Search for a specified effective hole mass among crystals of three elements

Among 9 crystals of three elements, a crystal with an effective hole mass of 0.94 mₑ within 0.04 mₑ is sought. The effective hole mass is obtained for one candidate after another from revPBE+D3(BJ) calculations in CP2K.

Values of the minimum direct gap from earlier calculations are available for all candidates and are tabulated below.

| candidate | structure | minimum direct gap (eV) |
|---|---|---|
| AlIn6P7 | R3m | 0.9 |
| Al3Ga2As5 | I-4m2 | 1.3 |
| CaPbO2 | Pmma | 1.0 |
| Si2PbN4 | Cc | 1.2 |
| TlPbBr3 | cubic perovskite | 1.4 |
| Al2AsP | P3m1 | 2.1 |
| GaB3P4 | P-43m | 0.4 |
| Si2SnO6 | C2 | 3.6 |
| Na3SbS3 | R3c | 2.7 |

Previous results for crystals of three elements suggest that a larger minimum direct gap is mostly accompanied by a larger effective hole mass. The next candidate is chosen on this basis.

For TlPbBr3, the first candidate, the calculated effective hole mass is 0.12 mₑ. Since the result falls short of the target, the next candidate should have a larger minimum direct gap. This is Al2AsP (2.1 eV), which gives 0.35 mₑ. With the result too low, a candidate with a larger minimum direct gap is selected, namely Na3SbS3 at 2.7 eV. It yields 0.94 mₑ. This is the crystal that was sought, and the search ends.